Which strain along [11-20] under uniaxial stress gives Ge2TeSe (P3m1) a volume per atom of 23.81 Å³, within 0.01 Å³? We find out by calculation with PBEsol in GPAW 26.7.0. Only the settings -0.75, 0, +0.75 and +1.5 % are open to us.

The search starts at 0 %, which gives 23.88 Å³.

So far the value is too high. We know that stretching a crystal usually gives it more volume. The search therefore moves to -0.75 %. The result is 23.82 Å³.

This meets the target within the tolerance. The search took two runs.